For ScAl3O6 (R3), the share of Al replaced by In is to be found at which the Debye temperature equals 867 K within 20 K. Runs are made with MACE-MPA-0+D3(BJ) in MACE. The available settings are restricted to 0, 33.3, 66.7 and 100 %.

At 33.3 %, a value of 664 K is obtained. Too low a value is obtained, and with one run alone the direction cannot be judged. A second run at 100 % gives 462 K. The last step went in the wrong direction, so 0 %, on the other side, is tried next. It gives 854 K. Agreement with the target within the tolerance is reached, and the search is closed, three runs having been made.